The goal is the biaxial strain in the (001) plane at which GeSnO2 (P4/nmm) has a mean nearest-neighbour distance of 2.111 Å, to within 0.003 Å. Each run uses LDA in CP2K 2026.2. The choice of setting is limited to -3, -1.5, 0, +1.5 and +3 %.

The first setting tried is −3 %. It yields 2.096 Å. So far the result is too low. We know that stretching a crystal usually moves its atoms apart. That points to 0 %, which gives 2.126 Å. By a linear estimate, the target lies at about −1.5 %. The closest available setting is −1.5 %, and it gives 2.111 Å. The target is 2.111 Å, and this result lies within the tolerance. We stop here.